I am searching for the biaxial strain in the (001) plane that brings the maximum zone-centre phonon frequency without LO shift of Si (Ia-3) to 427 cm⁻¹, within 2 cm⁻¹. Each run is a PET-MAD-S 1.6 calculation in UPET 0.3.1. My runs have to be done at one of -1.5, 0, +1.5 and +3 %.

First setting tried: 0 %. Result: 453 cm⁻¹. The value is above the target. To find out which way to move, I ran -1.5 %, which gives 474 cm⁻¹.

By a straight line through the last two results, the target lies at about +1.9 %. I ran the nearest setting, +1.5 %, and got 440 cm⁻¹. Drawing a straight line through the last two points puts the target near +2.6 %. At +3 %, the nearest available, the result is 428 cm⁻¹. This is within tolerance, so the search ends after four runs.